We calculate the formation energy of 10 crystals that contain molybdenum with PBEsol in VASP, one candidate at a time, until one comes within 0.0800 eV/atom of -1.2626 eV/atom.

From earlier calculations, the mean nearest-neighbour distance of every candidate is already known:

```
candidate	structure	mean nearest-neighbour distance (Å)
ZrHfMoN3	Imm2	2.03
CsFeMo2O8	P-3m1	1.90
TaNbMoP3	R3	2.49
MoN	P6_3mc	2.13
ReMo3	Pm-3n	2.56
ScMnCoMo	P4mm	2.56
MoPbO4	I4_1md	1.96
TiNbWMoO8	Pm	1.96
Ni4Mo	I4/m	2.50
TiTaMo4	Cmmm	2.70
```

Earlier results for crystals that contain molybdenum show that those with a larger mean nearest-neighbour distance mostly have a higher formation energy. This guides which candidate to try next. We start with ScMnCoMo, which gives -0.0435 eV/atom. Too high, so we pick a candidate with a smaller mean nearest-neighbour distance. MoN has 2.13 Å and gives -0.6408 eV/atom. We need to come down, so we try CsFeMo2O8, whose mean nearest-neighbour distance of 1.90 Å is smaller. The calculation gives -1.9346 eV/atom. A straight line through the last two results puts the target at a mean nearest-neighbour distance of about 2.02 Å. Of the candidates left, ZrHfMoN3 comes nearest with 2.03 Å, and it gives -1.2818 eV/atom. The result lies within the tolerance, which makes this crystal the answer.